The task is to find the pressure at which BaAl4 (I4/mmm) has a mean nearest-neighbour distance of 2.7946 Å, within 0.0050 Å. I use PET-OMat-S in UPET for the calculations. Runs are available at 0, 2, 4 and 6 GPa and at no other setting.

The first calculation is at 0 GPa. It gives 2.8800 Å. The value so far is too high. Since pressure usually brings the atoms closer together, I know which side to search on, and I try 2 GPa next. It gives 2.8423 Å. The linear estimate from the last two runs is about 4.5 GPa. I use 4 GPa, the nearest available setting, which gives 2.8097 Å. Still not far enough, although the direction is right. The run at 6 GPa gives 2.7824 Å. No setting reaches the target within the tolerance. The neighbouring settings 4 GPa and 6 GPa give results on either side of 2.7946 Å, but neither is close enough. The closest is 6 GPa, with 2.7824 Å. A straight line between the two results reaches 2.7946 Å at about 5.1 GPa.

The following table gathers the runs described above, listed in the order I ran them.

```
pressure (GPa)	mean nearest-neighbour distance (Å)
0	2.8800
2	2.8423
4	2.8097
6	2.7824
```